Which of 8 crystals of space group Cmcm that contain antimony has a bulk modulus of 18 GPa, to within 1 GPa? We calculate the bulk modulus for one candidate at a time, using PBEsol in VASP 6.6.1.

From earlier calculations we have the mean nearest-neighbour distance for each candidate. These values are shown below.

```
candidate  mean nearest-neighbour distance (Å)
TaSbO5                                   1.896
Al3Sb2As                                 2.696
SnSbClO2                                 2.384
Al3SbAs2                                 2.620
K2AuSb                                   3.089
GaSb                                     2.839
InSb                                     2.994
AlSb                                     2.802
```

Earlier results for crystals of space group Cmcm that contain antimony show that mean nearest-neighbour distance and bulk modulus mostly move in opposite directions, so that a larger mean nearest-neighbour distance tends to go with a smaller value of bulk modulus. We use this to guide the choice among the candidates.

The search opens with AlSb, whose bulk modulus is 56 GPa.

We are above the target and therefore move to a larger mean nearest-neighbour distance. For K2AuSb, at 3.089 Å, we find 19 GPa.

The result meets the condition, so this is the crystal sought, found after two runs.